Finding a crystal with a chosen density of states near the Fermi level among crystals that contain lead

This search covers 12 crystals that contain lead. The goal is a density of states near the Fermi level of 0.48 states/eV per atom, within 0.02 states/eV per atom. Candidates are calculated one at a time with optB86b-vdW in VASP.

The volume per atom of each candidate was calculated earlier. The next table gives these values.

| candidate | volume per atom (Å³) |
|---|---|
| In3Pb (Cmmm) | 27.7 |
| SrNb2PbO6 (P4/mmm) | 13.3 |
| PdPb2 (I4/mcm) | 23.5 |
| Ge2SnPb2C (P3m1) | 25.4 |
| GaPb (R-3m) | 25.9 |
| Mn3GaCo3Pb (P4mm) | 13.3 |
| VGe2Pb (P4/mmm) | 23.9 |
| GePb (zinc blende) | 33.0 |
| GaPb (I-4m2) | 25.8 |
| Ge7Pb (P3m1) | 26.0 |
| ScPb2PS6 (Fm-3m) | 21.0 |
| SiPb3 (R3m) | 36.1 |

We know something about crystals that contain lead from earlier results. When their volume per atom rises, their density of states near the Fermi level mostly falls. So a candidate with a larger volume per atom likely has a lower density of states near the Fermi level. The first calculation is for GePb. It gives 0.19 states/eV per atom. The last result is too low. We therefore try Ge2SnPb2C, whose volume per atom of 25.4 Å³ is smaller. This gives 0.39 states/eV per atom. A linear estimate from the last two results points to a volume per atom near 22.0 Å³. The closest remaining candidate is ScPb2PS6 (21.0 Å³). The result is 0.48 states/eV per atom. This is the crystal we were looking for. The search stops here.